## Tuning the minimum direct gap of VReMo2S8 (Imm2) by biaxial strain in the (010) plane

For VReMo2S8 (Imm2), at which biaxial strain in the (010) plane does the minimum direct gap come to 0.77 eV within 0.03 eV? This is settled by optB88-vdW calculations in CP2K 2026.2. The geometries used here come from an earlier relaxation with r2SCAN+D3(BJ). Runs can only be done at -2.4, -1.2, 0, +1.2 and +2.4 %. Nothing in between is available.

A first calculation at +1.2 % comes out at 0.92 eV. That is too high, and one run does not show which way to go, so a second run is made at −1.2 %. It gives 1.30 eV.

A straight line through the last two runs reaches the target at about +2.1 %. The nearest setting available is +2.4 %, which gives 0.76 eV. That is within the tolerance of the target, so the search stops here after three runs.